A screen of crystals of four elements by transverse speed of sound

The question here is which of 15 crystals of four elements reaches a transverse speed of sound of 1.881 km/s, give or take 0.100 km/s. We calculated the transverse speed of sound one candidate at a time, using PET-MAD-S 1.6 in UPET 0.3.1.

Here is the mean atomic mass of each candidate, which is known before the search starts.

```
candidate,mean atomic mass (u)
Ti4PdPt3Ge4 (P-43m),98
Ga2In2SbP3 (Pm),73
Pd2Sb2TeSe (P2_1),110
NaAsNF (R3m),33
YScIn2N4 (Pmmm),52
InBSbAs (P3m1),81
MgZn5Te5S (P3m1),85
Si3SnSe7S (P1),66
Ga3InSb2P2 (Fmm2),79
ZrHfSi2C4 (Cm),47
MgCu2SeS2 (I-4m2),49
Ta5NbV2C8 (P2/m),75
HfTi2CN2 (Imm2),52
YSc3Al2N6 (Cm),30
Hf2TiC2N (I4mm),74
```

Previous results for crystals of four elements suggest that the mean atomic mass and the transverse speed of sound tend to move in opposite directions: a higher mean atomic mass mostly means a lower transverse speed of sound. We let this guide our choice.

First we calculated Ti4PdPt3Ge4: 2.586 km/s. This is higher than we want, so we went to Pd2Sb2TeSe, whose mean atomic mass of 110 u is higher. We get 1.927 km/s. This crystal fits the target of 1.881 km/s, and the search ends after two runs.